Which of 12 crystals of space group P4/mmm has a density of 3.70 g/cm³, within 0.20 g/cm³? The density is calculated with PBE in VASP 6.6.1, one candidate at a time.

The mean atomic mass of each candidate is already known and listed below.

```
candidate  mean atomic mass (u)
Cs2BN2                    60.93
MgZnO4                    25.61
ScSi2                     33.71
Al3Si2F                   26.02
TiB4                      18.22
In                       114.82
AlP5                      30.31
NaBe2                     13.67
Sc4SiN                    36.99
SmInO                     93.73
WMoGe4                    95.05
ZrO5                      28.54
```

Among crystals of space group P4/mmm, earlier results show a common trend: the higher the mean atomic mass, the higher the density, in most cases. This trend directs the search.

The calculation for AlP5, the first candidate, gives a density of 2.62 g/cm³.

The value is too low. Moving to a higher mean atomic mass, we calculate ScSi2, whose mean atomic mass is 33.71 u, and obtain 2.77 g/cm³.

This is too low, so a crystal with a higher mean atomic mass is taken next: Sc4SiN, with 36.99 u. It gives 3.57 g/cm³.

This crystal is the one sought, and the search ends.